# Ga2SbAs (P-4m2): strain normal to the plane controlled by biaxial strain in the (110) plane

The target is a strain normal to the plane of 1.335 % for Ga2SbAs (P-4m2), to within 0.100 %. The setting varied is biaxial strain in the (110) plane, and each run uses PBE in VASP. Of all possible settings, only -1.6, -0.8, +0.8 and +1.6 % are covered by calculations.

At -0.8 %, the starting point, the result is 0.712 %. At this point the value is too low. From physics, a crystal that is stretched in a plane usually gets thinner across it, so -1.6 % comes next, with a result of 1.381 %. That result meets the target of 1.335 % within the tolerance, so no further runs are needed.